**Selecting from crystals of two elements by minimum direct gap**

Sought is the one among 8 crystals of two elements whose minimum direct gap equals 2.1 eV within 0.1 eV. Each candidate is calculated in turn with vdW-DF-cx using Quantum ESPRESSO 7.5.

The mean atomic mass, already known, is listed for each candidate below.

```
candidate,mean atomic mass (u)
GaS (R-3m),50.9
ZnS (P6_3mc),48.7
CaO (rock salt),28.0
BN (P-6m2),12.4
MoS2 (P6_3/mmc),53.4
NaI (rock salt),74.9
CdS (P6_3mc),72.2
WS2 (P6_3/mmc),82.7
```

Among crystals of two elements, a higher mean atomic mass has mostly gone with a smaller minimum direct gap in earlier results, and the search uses this as a guide.

A first calculation, for BN, yields a minimum direct gap of 4.4 eV.

This is too high, so a crystal with a higher mean atomic mass comes next: MoS2, whose mean atomic mass is 53.4 u. It gives 1.7 eV.

Linear estimate from the last two results: a mean atomic mass of about 47.3 u. Nearest among those left is ZnS with 48.7 u. Its result is 2.1 eV.

That is close enough to 2.1 eV, so the search stops after three runs.